Goal: find the biaxial strain in the (001) plane at which the band gap of HfO2 (rutile) reaches 3.829 eV, within 0.009 eV. Calculations with PBEsol in VASP are used to answer this. Only -0.8, 0, +0.8 and +1.6 % are available as settings for the runs.

First run at 0 %: 3.886 eV. The value lies above the target. Since one run cannot tell which direction helps, a second is made at +1.6 %, with 3.777 eV. Fitting a straight line to the last pair of runs points to about +0.84 %. At +0.8 %, the nearest setting on offer, the result is 3.829 eV. That is within tolerance, so the search stops here.